I want the pressure that brings the density of CaZn2As2 (P-3m1) to 5.91 g/cm³, within 0.02 g/cm³, and I find it through PET-OMAD-S+D3(BJ) calculations in UPET. The available settings are 0, 2, 4 and 6 GPa. I cannot run the calculation at any other value.

The first run, at 0 GPa, gives 5.48 g/cm³. So far the result has been too low. Pressure raises the density, which is why I chose 4 GPa for the next run. The result was 5.77 g/cm³.

The straight line through the last two results crosses the target at about 5.9 GPa. At the nearest setting, 6 GPa, I get 5.90 g/cm³. The search is complete after three runs, as the result falls within the tolerance.